The aim was to find the biaxial strain in the (0001) plane for which the in-plane stress of Ti4MoN5 (R-3m) equals 3.77 GPa to within 0.80 GPa. To this end, PET-OMat-S calculations were run with UPET. Calculations can be performed only at the following settings: -2, -1, +1 and +2 %.

The starting point was +2 %, for which 7.54 GPa was found. A value that is too high has been obtained up to this point. Since more stretching needs more tensile stress, the setting -1 % is selected next, and the result is -4.03 GPa. A straight line through the last two runs reaches the target at about +1.0 %. The nearest available setting, +1 %, was used next and gave 3.81 GPa. The tolerance is met, and the search is concluded with three runs in total.

All runs described above are listed in the table below in the order in which they were performed.

| strain (%) | in-plane stress (GPa) |
|---|---|
| 2 | 7.54 |
| -1 | -4.03 |
| 1 | 3.81 |